Which strain along [1-100] under uniaxial stress brings the density of AlB5N6 (P3m1) to 3.43 g/cm³, within 0.01 g/cm³? The answer is sought with PET-OMat-S+D3(BJ) in UPET. Calculations are available only at the following settings: -2, -1, 0, +1 and +2 %.

Starting at 0 %, the run gives 3.46 g/cm³.

So far the result is too high. It is known that stretching a crystal usually lowers its density. The search therefore continues with +1 % and obtains 3.43 g/cm³.

With this value inside the tolerance, no further runs are needed.